The pressure is varied until the volume per atom of Au5Sn (R32) comes to 18.481 Å³, within 0.100 Å³. The runs use rev-vdW-DF2 in VASP 6.6.1. Only 0, 5, 10, 15 and 20 GPa are possible as settings for the runs.

The search starts at 20 GPa. The result is 16.504 Å³. The current result is too low, and pressure lowers the volume per atom. The search therefore continues with 10 GPa, which gives 17.310 Å³.

A straight line through the last two runs reaches the target at about -4.5 GPa. The nearest available setting is 0 GPa, which gives 18.460 Å³. This result is close enough to the target, so no further run is needed.

For reference, the runs described so far are listed below in their original order.

<table>
<tr><th>pressure (GPa)</th><th>volume per atom (Å³)</th></tr>
<tr><td>20</td><td>16.504</td></tr>
<tr><td>10</td><td>17.310</td></tr>
<tr><td>0</td><td>18.460</td></tr>
</table>